Using PBEsol in VASP 6.6.1, we look for the strain along [0001] under uniaxial stress that gives ScAl2GaO6 (P-3m1) a mean nearest-neighbour distance of 1.8960 Å, within 0.0010 Å. Only a discrete set of settings can be examined here, namely -3, -1.5, 0, +1.5 and +3 %.

At +1.5 %, the starting point, the result is 1.9107 Å.

The value so far is too high. Since stretching a crystal usually moves its atoms apart, the next setting lies on the side that corrects this, and it is 0 %. It gives 1.9030 Å.

Drawing a straight line through the last two results, we expect the target at about -1.4 %. The closest setting we can use is -1.5 %. It gives 1.8960 Å.

The result meets the target of 1.8960 Å within the tolerance, which ends the search after three runs.

It is useful to see the whole sequence at once, and the table below gives each run in the order in which it was made.

```
strain (%)  mean nearest-neighbour distance (Å)
1.5                                      1.9107
0                                        1.9030
-1.5                                     1.8960
```